At which share of In replaced by Al does the lattice parameter a of In4SbAs2P (Pmm2) reach 4.415 Å, within 0.020 Å? MACE-MPA-0 calculations in MACE 0.3.16 answer this. Runs are possible at 0, 25, 50, 75 and 100 %, and at no other setting.

At 100 %, the first calculation yields 4.047 Å. The run at the extreme setting returns a value below the target. This leaves settings on one side only, and the next candidate there is 75 %. It yields 4.143 Å.

The linear estimate from the last two runs points to about 4 %. We run at 0 %, the closest available setting, and obtain 4.405 Å. The result meets the target 4.415 Å within the tolerance, and we stop here after three runs.